# Locating the biaxial strain in the (0001) plane at which ZrSi2N4 (R3m) reaches a set mean nearest-neighbour distance

The question for ZrSi2N4 (R3m) is which biaxial strain in the (0001) plane gives a mean nearest-neighbour distance of 1.889 Å within 0.001 Å. Runs with PET-OMat-S in UPET 0.3.1 settle it. The available runs cover 0, +1.2, +2.4 and +3.6 % and no other settings.

At 0 %, the first result is 1.866 Å. The current result is too low, and stretching a crystal usually moves its atoms apart. The search accordingly continues with +2.4 % and obtains 1.882 Å.

A straight line through the last two runs reaches the target at about +3.5 %. The nearest available setting is +3.6 %, which gives 1.888 Å. The result is close enough to 1.889 Å, and no further runs are needed.